Our target is a formation energy of -2.1398 eV/atom, with a tolerance of 0.0700 eV/atom, somewhere among 11 crystals that contain manganese. We calculate the candidates one by one with PBE in the unnamed plane-wave code.

The table below lists the mean nearest-neighbour distance of every candidate, as known from earlier calculations.

```
candidate           mean nearest-neighbour distance (Å)
Ti2MnFe (P4/mmm)                                  2.571
Ba2MnHgS4 (P4/mmm)                                2.581
Ba2MnSnO6 (P4/mmm)                                2.156
TiMnP2 (P-3m1)                                    2.401
MnNiPd2O4 (C2/m)                                  1.959
Nd2MnO4 (I4/mmm)                                  2.164
MnZn2Te3 (Imm2)                                   2.682
Zr5Mn5Si6 (P31m)                                  2.522
V2MnFeO7 (C2)                                     1.798
Mn2AlGa (Pmmm)                                    2.631
Li2MnCoP2 (P-4m2)                                 2.354
```

To choose the next candidate, the workflow relies on earlier results for crystals that contain manganese: in these, a larger mean nearest-neighbour distance mostly comes with a higher formation energy.

1. Our first calculation, for MnZn2Te3, gives a formation energy of -0.3492 eV/atom.
2. The target lies below this result, so the search continues with Ba2MnSnO6, which has a smaller mean nearest-neighbour distance of 2.156 Å. It yields -2.1424 eV/atom.

This is the crystal the search was looking for.